For SnSe (Pnma), the task is to locate the number of layers that gives a band gap of 0.730 eV, with a tolerance of 0.010 eV. The runs are done with optB88-vdW in VASP. Before these calculations, the structures were relaxed with a different method, rev-vdW-DF2. We cannot choose the setting freely, because runs are possible only at 1, 2, 3 and 4 layers.

The search begins at 2 layers, where the value is 0.848 eV. The result is too high, but from one point we cannot yet see the direction. A second run at 4 layers gives 0.735 eV. The result therefore meets the target of 0.730 eV within the tolerance, and we end the search.